# Finding a crystal with a set minimum direct gap among crystals of space group C2/m

The search covers 13 crystals of space group C2/m, looking for a minimum direct gap of 0.8 eV within 0.1 eV. I calculated the minimum direct gap for one candidate at a time, with LAK in VASP. Before these calculations, the structures were relaxed with PBEsol, which is a different method from the one used for the values here.

For each candidate, the mean atomic mass is already known, as listed below.

```
candidate   mean atomic mass (u)
NaTi2BiO6                  42.37
Mg4ZrGeO8                  27.79
MgV2O6                     24.69
Zn2SbAsO7                  39.95
Cs4NiPdSb4                118.38
TaAlO4                     45.32
Y2ScInN4                   49.20
Cs4NiPdBi4                153.27
Mg4ZrTiO8                  26.02
LiLa3Au2O6                 76.13
Rb2GeSe3                   80.08
Ga2InN3                    49.38
K2BaSnO4                   49.78
```

For crystals of space group C2/m, earlier results suggest a trend: the mean atomic mass and the minimum direct gap tend to move in opposite directions, so those with a higher mean atomic mass mostly have a smaller minimum direct gap. This guides which one to pick.

Starting with Mg4ZrTiO8, the calculated minimum direct gap is 3.6 eV. The result is above the target. I therefore moved to a crystal with a higher mean atomic mass, namely Cs4NiPdSb4 (118.38 u), which gives 0.8 eV. This crystal is the answer, since its result is within the tolerance of the target.